## Which pressure yields the wanted elastic constant C11 for AlCo (CsCl type)

At what pressure does AlCo (CsCl type) have an elastic constant C11 of 329.0 GPa, within 4.0 GPa? PBEsol runs in VASP are used to find out. Runs are possible only at 0, 3, 6, 9 and 12 GPa.

A first calculation at 0 GPa returns 303.6 GPa.

Already at an end of the range, the first run gave a value that is too low. That leaves settings on one side only. Next is 6 GPa, which gives 340.1 GPa.

A straight line through the last two runs reaches the target near 4.2 GPa. The nearest available setting is 3 GPa, which gives 321.9 GPa.

With 3 GPa and 6 GPa adjacent and the target of 329.0 GPa between their results, the search can go no further. Each misses the tolerance. The closer one is 3 GPa, giving 321.9 GPa. A line through both results meets the target at about 4.2 GPa.